Finding the pressure that gives Al4Sb2PN (R3m) a chosen mean nearest-neighbour distance

I wanted to know at which pressure the mean nearest-neighbour distance of Al4Sb2PN (R3m) reaches 2.290 Å, within 0.001 Å. I answered this with calculations using PBEsol in the unnamed code. My runs can be set up at 0, 0.5, 1 and 2 GPa and nowhere else.

My first run was at 0.5 GPa, and the result is 2.294 Å. So far the value is too high. Since pressure usually brings the atoms closer together, I moved to 2 GPa, which gives 2.282 Å. A straight line through the two latest runs points to about 1.00 GPa. The nearest available setting is 1 GPa, where I obtained 2.290 Å. The run at 1 GPa gives 2.290 Å and meets the target of 2.290 Å, after three runs.

The runs described above are listed below in chronological order.

```
pressure (GPa)  mean nearest-neighbour distance (Å)
0.5                                           2.294
2                                             2.282
1                                             2.290
```